This entry records a search for the thickness of a film with (001) faces at which Na2SO4 (Fddd) attains an electron affinity of 1.911 eV to within 0.010 eV, using HSE06@PBE in GPAW. All structures were first relaxed with PBEsol, and the properties were then calculated on those geometries. For this question the available runs cover 6.2, 9.3, 12.3 and 15.4 Å only.

At 15.4 Å, the starting point, the calculation yields 1.723 eV.
The opening run sat at the end of the available range and fell short of the target. Only one direction is left to try, so 9.3 Å follows, with a result of 1.775 eV.
The last step went the right way but not far enough, so the next run is at 6.2 Å, further on, and gives 1.914 eV.
This meets the target of 1.911 eV within the tolerance, and the search is complete.